The goal is an effective hole mass of 0.676 mₑ for W3MoSe8 (Pmm2), within 0.008 mₑ. We vary the biaxial strain in the (010) plane and calculate with GFN1-xTB in tblite 0.8.0. Calculations are available only at -0.75, 0, +0.75 and +1.5 %.

At 0 %, the result is 0.761 mₑ. This exceeds the target. A single run gives no direction. At +1.5 %, the result is 0.673 mₑ. At +1.5 %, the result is 0.673 mₑ. This is within the tolerance. The search needed two runs.